At what pressure does the volume per atom of HfTiPb2O6 (I4mm) reach 12.96 Å³, within 0.04 Å³? Calculations with CHGNet 0.3.0 in the chgnet package are used to answer this. The available runs are limited to the settings 0, 2.5, 5 and 7.5 GPa.

A first run at 0 GPa gives 13.83 Å³. The last value was too high, and pressure lowers the volume per atom. Accordingly, 2.5 GPa is tried next and yields 13.42 Å³. Drawing a straight line through the two latest results gives roughly 5.3 GPa. The run is made at 5 GPa, the nearest available, and returns 13.18 Å³. From the last two runs, a linear estimate puts the target at about 7.3 GPa. At 7.5 GPa, the nearest setting to this, the result is 12.97 Å³. The result meets the target within the tolerance, and the search stops here, after four runs.